# Setting the in-plane stress of Cu3Ag3Sn2 (Pmm2) through the biaxial strain in the (100) plane

The goal is an in-plane stress of -2.4 GPa for Cu3Ag3Sn2 (Pmm2), within 0.2 GPa. We look for the biaxial strain in the (100) plane that gives it. The runs use PBEsol in SIESTA 5.4.2. Nothing between the listed points is computed. The available settings are -1.5, -0.75, +0.75 and +1.5 %.

At +1.5 %, the first run gives 1.9 GPa. Right now we are too high. From physics, more stretching needs more tensile stress. So the next run should use -0.75 %. That run gives -1.1 GPa.

A linear estimate from the last two points puts the target near -1.73 %. We run at -1.5 %, the closest available setting. That gives -2.5 GPa. That result falls inside the tolerance. The search ends here, with three runs in total.